Share of Br replaced by I required for a target mean nearest-neighbour distance of CuBr (zinc blende)

Calculations with PBEsol in VASP determine the share of Br replaced by I at which the mean nearest-neighbour distance of CuBr (zinc blende) comes to 2.4512 Å, within 0.0080 Å. The choice of setting is restricted to 0, 25, 50, 75 and 100 %.

Starting at 75 % gives 2.5050 Å. The result exceeds the target, and one run cannot show the way, so a run at 25 % follows. It yields 2.4489 Å. The target 2.4512 Å is met within the tolerance, which ends the search after two runs.